At which pressure does the maximum zone-centre phonon frequency without LO shift of ScB2 (P6/mmm) come to 795.6 cm⁻¹, within 2.0 cm⁻¹? To answer this, PBEsol calculations are run in the unnamed code at several settings. Only the settings 0, 1.5, 3 and 6 GPa can be computed.

A first run is made at 0 GPa. It gives 762.0 cm⁻¹. The first run used the setting at one end of the available range, and its result was too low. Only settings on one side of it remain, so the next run uses 3 GPa, which gives 778.5 cm⁻¹. A straight line through the last two runs reaches the target at about 6.1 GPa. The nearest available setting is 6 GPa, which gives 794.2 cm⁻¹. This result is within the tolerance, so the search ends here.